The task: find the share of Al replaced by Ga that gives AlAs (zinc blende) a Debye temperature of 368.1 K, within 3.0 K. We use PBE in VASP. Only the settings 0, 25, 50, 75 and 100 % are available for a run, and the search stays within them.

At 100 %, the first calculation yields 323.2 K. The search starts at the end of the available range, but the value there is too low. As a result, every remaining candidate lies on one side, and 50 % comes next. It yields 350.5 K.

A linear estimate gives about 18 %. Since 25 % is the nearest available setting, we run it and get 366.1 K. This meets the target: at 25 %, the value is 366.1 K. In total, the search needs three runs.